We look for the biaxial strain in the (010) plane that brings the density of Ti3WO8 (C2/m) to 5.64 g/cm³ (tolerance 0.01 g/cm³), using CHGNet 0.3.0 in the chgnet package. Runs are possible only at 0, +0.75, +1.5 and +2.25 %.

The first run, at 0 %, gives 5.68 g/cm³.

The value so far is too high. Since stretching a crystal usually lowers its density, the next run uses +1.5 %. It gives 5.60 g/cm³.

The linear estimate from the last two runs is about +0.75 %. We run at +0.75 %, the closest available setting, and get 5.64 g/cm³.

The result is close enough to the target of 5.64 g/cm³. The search stops here.

In order of execution, the runs are as follows.

```
strain (%)	density (g/cm³)
0	5.68
1.5	5.60
0.75	5.64
```